### Finding the share of Sr replaced by Pb at which SrSe (rock salt) reaches a chosen density

The question is at which share of Sr replaced by Pb the density of SrSe (rock salt) reaches 4.69 g/cm³, to within 0.20 g/cm³. We answer it by calculation with PET-OMAD-S in UPET. The calculations are limited to a fixed set of settings, namely 0, 25, 50, 75 and 100 %, and no values in between are available.

We begin at 50 % and obtain 6.45 g/cm³.

We are too high, but one run does not show which direction lowers the value. A second run at 100 % gives 8.36 g/cm³.

If we draw a straight line through the last two points, it meets the target near 4 %. We take 0 %, the closest setting we have, and obtain 4.65 g/cm³.

With this the target of 4.69 g/cm³ is reached within the tolerance, and the search ends after three runs.